Screening of crystals of four elements for a target elastic constant C13

It is to be found which of 10 crystals of four elements reaches an elastic constant C13 of 168 GPa to within 5 GPa. For this, PET-MAD-S 1.6 calculations in UPET 0.3.1 are run on one candidate at a time.

Values of mean nearest-neighbour distance from earlier calculations are given below for each candidate.

| candidate | structure | mean nearest-neighbour distance (Å) |
|---|---|---|
| AlIn4As2P3 | R3m | 2.52 |
| TaW3CN3 | P3m1 | 2.17 |
| NaBiSeS | R3m | 2.90 |
| HfCu2WO6 | R-3 | 1.96 |
| ScZn2S3F | P-6m2 | 2.41 |
| PdPtSbAs | P3m1 | 2.67 |
| GaIn2As2N | I-4m2 | 2.34 |
| VInSi2O8 | I-4m2 | 1.69 |
| BeAg2PbS4 | I-42m | 2.28 |
| ZrHfW2C2 | P3m1 | 2.19 |

Earlier results for crystals of four elements show that those with a larger mean nearest-neighbour distance mostly have a lower elastic constant C13. This trend is used to guide the choice of candidates.

A first calculation was made for NaBiSeS, giving 23 GPa.

To bring the result up, a candidate with a smaller mean nearest-neighbour distance is needed. The next calculation is for ZrHfW2C2, with a mean nearest-neighbour distance of 2.19 Å, and gives 139 GPa.

Drawing a straight line through the last two results gives a mean nearest-neighbour distance of about 2.01 Å for the target. Among those left, HfCu2WO6 (1.96 Å) is nearest, and it yielded 167 GPa.

The target of 168 GPa is met by this crystal, so the search is ended here.